The task in this entry is to find the strain along [001] under uniaxial stress at which the volume per atom of HgCdTe2 (P4/mmm) comes to 26.48 Å³, with a tolerance of 0.02 Å³. I use LDA in VASP. For this question I am restricted to runs at -0.75, 0, +0.75 and +1.5 %.

Beginning with 0 %, I get 26.37 Å³.

The value so far is too low. Since stretching a crystal usually gives it more volume, I move to +1.5 %, which gives 26.58 Å³.

A linear estimate from the last two runs puts the target near +0.79 %. I run at +0.75 %, the closest available setting, and get 26.48 Å³.

This result lies close enough to 26.48 Å³, and the search ends after three runs.

Below, in order of execution, are all the runs covered in this entry.

| strain (%) | volume per atom (Å³) |
|---|---|
| 0 | 26.37 |
| 1.5 | 26.58 |
| 0.75 | 26.48 |